# Which share of Li replaced by Mn gives LiH2N (P4_2/ncm) the wanted lattice parameter a

Goal: find the share of Li replaced by Mn at which the lattice parameter a of LiH2N (P4_2/ncm) reaches 3.654 Å, within 0.004 Å. Calculations with PBE+D3(BJ) in VASP are used to answer this. Of all possible settings, only 0, 6.25, 12.5 and 25 % can be used in a run.

The search starts at 0 %, which gives 3.564 Å.

Since the opening run already used the extreme setting and fell short, the search can only move one way from here. Running 12.5 % next: 3.595 Å.

Still short of the target, though the direction was right. Next is 25 %, with 3.653 Å.

That is within tolerance, so the search stops here.